Exercise: at which pressure does the volume per atom of Ta2O5 (Pmmn) reach 13.456 Å³, within 0.030 Å³? Calculations with PBE in ABINIT 10.8.3 answer this. Only the settings 0, 3, 6 and 12 GPa can be used for runs.

Run 1, at 0 GPa, gives 14.137 Å³. The value is too high. We know that pressure lowers the volume per atom, so 6 GPa is the setting to try, and it yields 13.761 Å³. The last two runs, joined by a straight line, meet the target at about 10.9 GPa. At 12 GPa, the nearest setting, the result is 13.439 Å³. The result meets the target 13.456 Å³ within the tolerance, so no further run is needed.